Which of these 12 films with (001) faces has an ionisation energy of 9.4 eV, to within 0.2 eV? We find out by calculating candidates one after another with HSE06@PBE in GPAW 26.7.0. Structural relaxation was done separately and earlier, with LDA.

For each candidate, the band gap from earlier calculations is listed below.

| candidate | crystal structure | film | band gap (eV) |
|---|---|---|---|
| ZrHfO4(001) | P2_1/c | 5.3 Å | 5.4 |
| PbS(001) | rock salt | 8.8 Å | 1.4 |
| Na4Br2O(001) | I4/mmm | 21.8 Å | 3.8 |
| TaNO(001) | P2_1/c | 7.6 Å | 3.1 |
| ZnSnO3(001) | C2/m | 17.4 Å | 3.1 |
| ZrSO(001) | P2_13 | 11.3 Å | 3.2 |
| AlGaInN3(001) | P2_1 | 14.6 Å | 2.9 |
| BaCO3(001) | Pnma | 8.9 Å | 4.9 |
| HfO2(001) | rutile | 4.8 Å | 4.1 |
| Si5S2O8(001) | – | 9 Å, S at the surface | 4.2 |
| SiO2(001) | P4_12_12 | 6.8 Å | 5.6 |
| SiGe(001) | Pmma | 11.0 Å, H-capped | 1.7 |

Earlier results for films with (001) faces show that a larger band gap mostly goes with a higher ionisation energy. We use that to guide the choice.

For the first candidate, AlGaInN3(001), the ionisation energy is 6.9 eV. Below target, so on to BaCO3(001), where the band gap is larger (4.9 eV). It gives 5.4 eV. The result for BaCO3(001) moved away from the target, against the rule of thumb, so band gap is clearly not the whole story. We carry on. Since the value is too low, we try SiO2(001), which has a larger band gap of 5.6 eV. Result: 9.3 eV. The search is done, since this crystal is the match. Total: three runs.